Calculations with optB88-vdW in CP2K were used to find the pressure at which the volume per atom of ZnSe (zinc blende) is 23.43 Å³, within 0.04 Å³. The setting can only take the values 0, 0.5, 1 and 2 GPa.

I began at 0.5 GPa and got 23.63 Å³. Current result: too high. Pressure lowers the volume per atom, so the correction points one way, and 2 GPa is the next run. It gives 23.07 Å³. From a linear estimate the target lies at about 1.04 GPa, so next is 1 GPa, the closest available. It gives 23.43 Å³. This meets the target within the tolerance. Total: three runs.